We have 8 crystals of space group C2/m that contain oxygen and want the one whose band gap is 2.2 eV, within 0.1 eV. Each candidate gets its own LDA calculation in GPAW, one after another. The geometries used here come from an earlier relaxation with PBE+D3(BJ). We already know the mean atomic mass of all the candidates:

<table>
<tr><th>candidate</th><th>mean atomic mass (u)</th></tr>
<tr><td>CaMgH4O4</td><td>13</td></tr>
<tr><td>AgPH2O2</td><td>29</td></tr>
<tr><td>MgZnH4O4</td><td>16</td></tr>
<tr><td>SeO3</td><td>32</td></tr>
<tr><td>LiPH2O2</td><td>12</td></tr>
<tr><td>P2TeO8</td><td>29</td></tr>
<tr><td>MgCdH4O4</td><td>20</td></tr>
<tr><td>TeO3</td><td>44</td></tr>
</table>

Earlier results for crystals of space group C2/m that contain oxygen show that a higher mean atomic mass mostly goes with a smaller band gap, and we use that to pick the next candidate.

1. Our first pick is P2TeO8. It comes out at 0.9 eV.
2. Since that is too low, MgZnH4O4, with a lower mean atomic mass of 16 u, is next. Result: 2.9 eV.
3. Following a straight line through the last two results lands at a mean atomic mass near 21 u. MgCdH4O4, at 20 u, is the nearest remaining match, and it gives 2.2 eV.

This is the one we wanted, and the search ends after three runs.